For YScInN3 (Imm2), the aim was to find the shear strain between [001] and [100] at which the mean nearest-neighbour distance came to 2.2798 Å, to within 0.0030 Å. This was done by calculations with r2SCAN+rVV10, using VASP. Only the settings 0, +1.8, +3.6 and +5.4 % were open to calculation.

The first run, at +5.4 %, gave 2.2441 Å.

The opening run sat at the limit of the available settings and fell short of the target. With every remaining setting lying on one side, +3.6 % followed and gave 2.2623 Å.

A straight line through the last two runs reached the target at about +1.9 %. The nearest available setting was +1.8 %, which gave 2.2807 Å.

This result met the target of 2.2798 Å within the tolerance, which ended the search after three runs.